### Screening crystals that contain tungsten for a target volume per atom

The aim is to identify which of 9 crystals that contain tungsten has a volume per atom of 11.16 Å³, within 0.20 Å³. The volume per atom is calculated for one candidate at a time, using PBEsol in the unnamed plane-wave code.

The following table lists the candidates and their known mean atomic mass.

```
candidate,structure,mean atomic mass (u)
ZrHf3W2N6,R3,89.9
TiWGe,C2/m,101.4
VWB4,Pmma,46.3
ZrWO4,Pc,56.5
TaWMoP3,Amm2,92.3
Ni2W,Cmcm,100.4
CuW,Pmma,123.7
VWO4,Cmmm,49.8
W2C,CdI2 type,126.6
```

Among crystals that contain tungsten, a higher mean atomic mass has mostly been found together with a larger volume per atom in earlier results, and the search is directed accordingly.

For VWO4, the first crystal considered, the calculation gives 10.37 Å³.

As the result is too low, a candidate with a higher mean atomic mass is taken next. For ZrWO4 (56.5 u), the calculation gives 10.89 Å³.

This is too low, so a crystal with a higher mean atomic mass is chosen next: ZrHf3W2N6, with a mean atomic mass of 89.9 u. It gives 11.13 Å³.

This crystal meets the criterion, and no further candidates need to be examined.